# Finding the biaxial strain in the (010) plane that gives Ga6SbAs3PN (Cm) a desired density

The aim here is to find the biaxial strain in the (010) plane at which Ga6SbAs3PN (Cm) has a density of 5.211 g/cm³ to within 0.007 g/cm³. We address this with PBE in the unnamed code. Runs are available at -1, -0.5, 0, +0.5 and +1 % and at no other settings.

The first run, at 0 %, gives 5.141 g/cm³. The value so far is too low. Since stretching a crystal usually lowers its density, the next run moved to -0.5 %, which gave 5.176 g/cm³. The linear estimate based on the last two runs is about -1.00 %. Running at -1 %, the nearest setting on offer, gives 5.212 g/cm³. This meets the target of 5.211 g/cm³ within the tolerance, which concludes the search.